Which of 8 crystals of space group P-3m1 has a Fermi velocity of 3.0 ×10⁵ m/s, within 0.1 ×10⁵ m/s? The Fermi velocity is calculated for one candidate at a time, with rVV10 in VASP 6.6.1.

Each candidate's mean atomic mass is known beforehand, as listed below.

```
candidate	mean atomic mass (u)
VSe2	69.6
TiSe2	68.6
CrTe2	102.4
FeCo2	57.9
CrSe2	70.0
FePt2	148.7
FePd2	89.6
NbSe2	83.6
```

In crystals of space group P-3m1, the mean atomic mass and the Fermi velocity mostly rise together, as earlier results show. Those with a higher mean atomic mass thus tend to have a higher Fermi velocity. This guided the search.

First, TiSe2 is tried. It gives a Fermi velocity of 3.5 ×10⁵ m/s. The result is too high. The next crystal, FeCo2, has a lower mean atomic mass of 57.9 u. It yields 3.0 ×10⁵ m/s. This crystal is the one sought. The search needed two runs in total.